## Searching over the strain along [0001] under uniaxial stress for a wanted density in Ta2NbC3 (P-6m2)

We look for the strain along [0001] under uniaxial stress that brings the density of Ta2NbC3 (P-6m2) to 10.71 g/cm³ (tolerance 0.01 g/cm³), calculating with PBEsol in VASP. Keep in mind that runs are restricted to -3, -2, -1 and 0 %.

The search begins at 0 %, with a result of 10.51 g/cm³. We are too low at the moment. Since stretching a crystal usually lowers its density, −1 % is the sensible next step. It comes out at 10.57 g/cm³. The last two runs, joined by a straight line, point to about −3.3 %. So the next run is at −3 %, the nearest setting available, and it gives 10.72 g/cm³. Good enough. The search is finished.